Using PET-OMat-S in UPET 0.3.1, I vary the share of Li replaced by Na until the lattice parameter a of Li2S (antifluorite) is 6.1973 Å to within 0.0400 Å. The settings open to me are 0, 16.7, 50, 83.3 and 100 %, and nothing else.

At 16.7 % the result is 5.8806 Å. That falls short of the target. I needed a second point to see the direction and took 50 %: 6.2004 Å. Close enough to 6.1973 Å. Search done. Between the runs, an interpolation puts exactly 6.1973 Å at about 49.7 %.